### Screening of crystals that contain tantalum by Debye temperature

Among 13 crystals that contain tantalum, a crystal with a Debye temperature of 603.65 K is sought, within a tolerance of 20.00 K. Each candidate is calculated in turn, with PET-OMat-S in UPET 0.3.1. From previous calculations, the following values of the mean nearest-neighbour distance are known for the candidates.

\begin{tabular}{lrr}
\hline
candidate & structure & mean nearest-neighbour distance (Å) \\
\hline
ScTaRu2Si2 & Pmn2\_1 & 2.5319 \\
Ta2SiN & P4/mmm & 2.4020 \\
TaVN2 & P-6m2 & 2.1372 \\
Ti2Ta & cubic Laves & 2.7935 \\
Zr2TaP3 & I4/mmm & 2.5738 \\
Li2TaSbO6 & R3 & 1.9840 \\
TaNb2V3N6 & P-6 & 1.9941 \\
TaWCN & P4/mmm & 2.1846 \\
TiTaNbN3 & P3m1 & 2.1632 \\
Ta2W4C3N3 & Cm & 2.2001 \\
TaVMoO8 & P1 & 1.7909 \\
Ta3Fe & Fm-3m & 2.7588 \\
TaVMo8Si3Ge3 & C2 & 2.5471 \\
\hline
\end{tabular}

Earlier results for crystals that contain tantalum show that those with a larger mean nearest-neighbour distance mostly have a lower Debye temperature. This trend guides the choice of candidates here.

First, Zr2TaP3 was calculated, giving 400.29 K. The value lies below the target. The next calculation was for TiTaNbN3, which has a smaller mean nearest-neighbour distance (2.1632 Å), and the result was 506.01 K. The result falls short of the target. The next candidate is therefore Li2TaSbO6, whose mean nearest-neighbour distance is smaller at 1.9840 Å. Its result was 609.36 K. The result matches the target of 603.65 K, so this is the crystal that was looked for. The search took three runs.